A band gap of 2.944 eV, within 0.200 eV, is to be found among 12 crystals of space group C2. Calculations with PBE in ABINIT 10.8.3 are carried out for one candidate at a time.

Values of the formation energy are available from earlier calculations for all candidates and are summarised in the following table.

| candidate | formation energy (eV/atom) |
|---|---|
| Si4GeSnO12 | -2.29 |
| Na2AlGaSi4O12 | -2.56 |
| Al3B5N8 | -1.02 |
| Li2TaNbO6 | -2.59 |
| GeC2O6 | -1.04 |
| Mg2Te3C2O3 | -0.73 |
| SnCO4 | -1.21 |
| Zr2GeO6 | -2.64 |
| Y2TaNbO8 | -3.20 |
| Ti2GeO6 | -2.53 |
| Ge6Te3Se2S | -0.14 |
| Hf4NbAlC6 | -0.65 |

The choice is guided by a trend seen in earlier results for crystals of space group C2: among them, a higher formation energy mostly goes with a smaller band gap.

The calculation is first performed for Hf4NbAlC6, yielding a band gap of 0.000 eV. A crystal with a lower formation energy is needed because the last value is too low. The choice falls on Na2AlGaSi4O12 (formation energy -2.56 eV/atom), which gives 4.643 eV. To lower the result, a crystal with a higher formation energy is required, and SnCO4, with -1.21 eV/atom, is selected. It gives 2.202 eV. This result is too low, so a crystal with a lower formation energy is taken next: Si4GeSnO12, with a formation energy of -2.29 eV/atom. It gives 3.122 eV. The target is met by Si4GeSnO12, for which 3.122 eV is obtained. In all, four runs were required.